Among 10 crystals that contain rhenium, the search looks for one with a formation energy of −0.802 eV/atom, within 0.020 eV/atom. Each candidate is calculated separately with PBE+D3(BJ) in the unnamed plane-wave code.

Values of the mean nearest-neighbour distance, known from earlier calculations, are available for every candidate:

```
candidate,structure,mean nearest-neighbour distance (Å)
ReW2MoS8,Pm,2.401
Hf3ReS8,Pmm2,2.482
ReW3Se2S6,P3m1,2.425
Ta2Re2Te3S5,Cm,2.486
ReWTe2S2,P-6m2,2.557
TaReSe3S,P3m1,2.510
ReW2MoS8,Pmm2,2.395
ReMoSe2S2,Cm,2.426
ReSeS,P6_3mc,2.434
TaReS4,P-6m2,2.424
```

Among crystals that contain rhenium, a larger mean nearest-neighbour distance mostly goes with a higher formation energy, according to earlier results. This guides the choice of candidates.

1. First calculated is ReSeS. Its formation energy comes out as −0.264 eV/atom.
2. The result is too high, so the next candidate has a smaller mean nearest-neighbour distance: ReW2MoS8 (Pmm2), with 2.395 Å. It gives −0.838 eV/atom.
3. A straight line through the last two results puts the target at a mean nearest-neighbour distance of about 2.397 Å. Of the remaining candidates, ReW2MoS8 (Pm) comes nearest, at 2.401 Å, and gives −0.829 eV/atom.
4. Since the value is below the target, a crystal with a larger mean nearest-neighbour distance is chosen next. This is TaReS4, at 2.424 Å, and it gives −0.813 eV/atom.

With this value inside the tolerance, the crystal is the one sought, and the workflow finishes after four runs.